The task is to find the biaxial strain in the (100) plane at which CsPbBr2Cl (P4/mmm) has a band gap of 1.555 eV, within 0.010 eV, using WC in SIESTA. Calculations are available only at the following settings: -1.6, -0.8, 0, +0.8 and +1.6 %.

The run at 0 % comes first and gives 1.532 eV. The result lies below the target, and one run cannot show which way to move. The run at -0.8 % gives 1.428 eV. The last step went the wrong way, so the next run is on the other side, at +0.8 %. It gives 1.561 eV. The target of 1.555 eV is thus met within the tolerance, and the search stops here.